Searching among crystals that contain gallium for a chosen bulk modulus

The aim of this search is to find which of 13 crystals that contain gallium has a bulk modulus of 47.8 GPa, within 4.0 GPa. The bulk modulus is calculated with PET-MAD-S 1.6 in UPET 0.3.1 for one candidate at a time. Earlier calculations provide the mean nearest-neighbour distance of each candidate, and the table below summarises them.

| candidate | mean nearest-neighbour distance (Å) |
|---|---|
| GaIn2As3 (Imm2) | 2.520 |
| Ga4Te2SeS3 (Cm) | 2.371 |
| SrGa2 (P6/mmm) | 2.801 |
| AlGa7Sb4As4 (P3m1) | 2.513 |
| GaInS3 (R32) | 2.478 |
| ZnAl3Ga4 (Cm) | 2.499 |
| Ga7AsP6 (Cm) | 2.364 |
| HfZn3Ga3 (R-3m) | 2.768 |
| Ga5AsPN3 (Cm) | 2.049 |
| AlGaIn8As10 (Pm) | 2.581 |
| Al7Ga2InSb6As4 (Pm) | 2.571 |
| YGa2InN4 (P3m1) | 2.032 |
| Sc2Ga2InN5 (R-3m) | 2.186 |

For crystals that contain gallium, it is known from earlier results that the mean nearest-neighbour distance and the bulk modulus mostly move in opposite directions: those with a larger mean nearest-neighbour distance tend to have a lower bulk modulus. This served as a guide in choosing. Starting with YGa2InN4, the calculated bulk modulus is 143.2 GPa. As this is above the target, the next candidate is GaInS3, whose mean nearest-neighbour distance of 2.478 Å is larger. Its calculation yields 87.8 GPa. A linear estimate from the two most recent results places the target near a mean nearest-neighbour distance of 2.800 Å. Among the crystals left, SrGa2, with 2.801 Å, is closest and yields 46.5 GPa. This meets the target: SrGa2 has a value of 46.5 GPa, close enough to 47.8 GPa, found after three runs.